### Finding the pressure that gives AgPN2 (I-42d) the wanted band gap

The aim is to find the pressure at which AgPN2 (I-42d) reaches a band gap of 2.163 eV, to within 0.010 eV. We use PBEsol calculations, run in the unnamed code. The settings we can compute are limited to 0, 4, 8, 12 and 16 GPa.

Our first run is at 16 GPa and gives 2.223 eV. A first run at the outermost setting gave a value that was too high. The only way to go from there is toward the other end, so we tried 12 GPa next and got 2.166 eV. That falls within the tolerance, which finishes the search after two runs.